This section determines, by calculation with PBE in VASP 6.6.1, the biaxial strain in the (001) plane that gives PtO2 (Pnnm) an in-plane stress of -8.91 GPa to within 0.80 GPa. At settings other than -2.4, -1.2, +1.2 and +2.4 %, no runs could be done.

The search begins at -1.2 %, where the result is -4.43 GPa. The current result is too high, and more stretching needs more tensile stress. This fixes the side on which the next setting is chosen. At -2.4 % the calculation gives -9.36 GPa. The result therefore agrees with the target of -8.91 GPa within the tolerance, and no further run is needed. Between the runs, exactly -8.91 GPa is reached at an interpolated setting of about -2.29 %.